## Searching crystals that contain nitrogen for a target Young's modulus

Among 13 crystals that contain nitrogen, we seek one whose Young's modulus is 588.2 GPa within 20.0 GPa, calculating candidates one by one with LDA in CP2K. The table below lists the volume per atom of every candidate, taken from earlier calculations.

```
candidate	structure	volume per atom (Å³)
BN	rock salt	5.20
Sc2AlInN4	P2/m	10.63
B4AsN3	P-43m	7.47
Al2InAs2N	I-4m2	18.59
Al4PN3	P-43m	12.28
GaN	rock salt	9.28
Sc2InN3	P-3m1	11.38
ScInN2	P4/mmm	11.69
Sc3AlN4	Pm-3m	10.31
B4P3N	P-43m	9.83
Ga4P3N	P-43m	17.31
Al4P3N	P-43m	16.97
YInN2	P4/mmm	13.27
```

The choice is guided by earlier results for crystals that contain nitrogen: in these, a larger volume per atom mostly comes with a lower Young's modulus.

1. The first candidate is B4P3N, with a Young's modulus of 440.1 GPa.
2. This is too low, so a crystal with a smaller volume per atom is next: B4AsN3, with 7.47 Å³. It gives 584.9 GPa.

This is the crystal that matches 588.2 GPa, found after two runs.